# Control of the band gap of Si3N4 (P6_3/m) by way of the pressure

The task is to determine the pressure that brings the band gap of Si3N4 (P6_3/m) to 4.28 eV ± 0.01 eV, by calculations with WC in FLEUR. Prior to the calculations, each structure was relaxed using r2SCAN. The accessible settings are limited to 0, 5, 10 and 15 GPa.

At 0 GPa, the starting point, the result is 4.22 eV. A value too low at the extreme setting leaves settings on one side only. Of these, 5 GPa comes next. Its result is 4.28 eV. This meets the tolerance. The search is complete.